Minimum direct gap of SiO2 (P6_322) as a function of biaxial strain in the (10-10) plane

Target: a minimum direct gap of 5.48 eV (within 0.01 eV) for SiO2 (P6_322). The biaxial strain in the (10-10) plane is varied and each setting is calculated with PBE in VASP 6.6.1. The entries for this crystal cover -1.2, 0, +1.2 and +2.4 % and no other settings.

A first calculation at +2.4 % yields 5.33 eV. Because the first run, at the end of the range, gave too low a value, all remaining candidates lie on one side. The next is +1.2 %, with a result of 5.43 eV. Continuing in the same direction, the run at -1.2 % gives 5.52 eV. The last two results, joined by a straight line, point to about -0.1 %. At 0 %, the nearest setting, the result is 5.48 eV. This satisfies the tolerance. No more settings are tried.